# Number of layers as a route to a target ionisation energy in MoTe2 (P6_3/mmc)

The aim is to find the number of layers at which MoTe2 (P6_3/mmc) has an ionisation energy of 4.82 eV, within 0.01 eV. Each run is a vdW-DF-cx calculation in SIESTA. Relaxation of the structures was done earlier, using rev-vdW-DF2. The available settings are 1, 2, 3 and 4 layers, and no others can be run.

A first run at 4 layers gives 4.75 eV. The first result, from a setting at the edge of the range, falls short of the target. What is left lies on one side of that setting. The run with 2 layers follows, and its result is 4.82 eV. That lies within the tolerance around the target of 4.82 eV. The search stops here.